Question: at which pressure does the volume per atom of CsW2N6 (Fd-3m) reach 15.8 Å³, within 0.1 Å³? Calculations with PET-MAD-S 1.6 in UPET answer it. The only available settings are 0, 2.5, 5, 7.5 and 10 GPa.

A first run at 0 GPa yields 17.7 Å³. Because pressure lowers the volume per atom, a value that is too high points to 2.5 GPa as the next setting. It gives 17.2 Å³.

From the last two runs, a straight line points to about 9.5 GPa. Running at the nearest setting, 10 GPa, gives 15.2 Å³. The linear estimate from the last two runs is about 7.7 GPa, so the next run is at 7.5 GPa, the nearest setting: 15.8 Å³. With this result inside the tolerance, the search is complete.